The question is which of 10 crystals with the hcp structure has a phonon-limited resistivity at 300 K of 28 μΩ cm, within 2 μΩ cm. The phonon-limited resistivity at 300 K is calculated for one candidate at a time, with r2SCAN in the unnamed code.

The table below gives the Drude plasma energy for each candidate. These values come from earlier calculations.

| candidate | Drude plasma energy (eV) |
|---|---|
| Os | 8.616 |
| Ir | 9.445 |
| Li | 6.749 |
| Cu | 8.940 |
| Lu | 4.089 |
| Sc | 3.785 |
| Na | 6.110 |
| Mg | 7.334 |
| Hf | 4.288 |
| Rh | 8.447 |

For crystals with the hcp structure, earlier results link Drude plasma energy and phonon-limited resistivity at 300 K. When the Drude plasma energy is higher, the phonon-limited resistivity at 300 K is mostly lower. This guides the search.

First, Sc is calculated. Its phonon-limited resistivity at 300 K is 58 μΩ cm. The value lies above the target. So the next candidate should have a higher Drude plasma energy. We take Li, whose Drude plasma energy is 6.749 eV. The result is 9 μΩ cm. A linear estimate suggests a Drude plasma energy of about 5.600 eV. No remaining candidate is closer to this than Na, at 6.110 eV. The calculation gives 3 μΩ cm. The result for Na moved away from the target. This goes against the rule of thumb. So the Drude plasma energy is not all that counts. The search goes on. Since the result is too low, the next candidate has a lower Drude plasma energy. It is Lu, whose Drude plasma energy is 4.089 eV. The calculation gives 52 μΩ cm. The value is too high. We therefore choose a crystal with a higher Drude plasma energy. That crystal is Hf, with 4.288 eV. It gives 27 μΩ cm. This is within the tolerance of the target. This crystal is the one we were looking for.